The aim is to find the pressure at which WAsBr (P-6m2) has a lattice parameter a of 3.1092 Å to within 0.0020 Å. Each run is a PBE+D3(BJ) calculation in GPAW. The accessible settings are limited to 0, 1.5, 3 and 6 GPa.

We start at 0 GPa and obtain 3.1233 Å. The current value is too high. It is known that pressure usually shortens the lattice parameters. Accordingly, 1.5 GPa comes next and yields 3.1096 Å. That matches the target of 3.1092 Å within the tolerance, and the search stops here.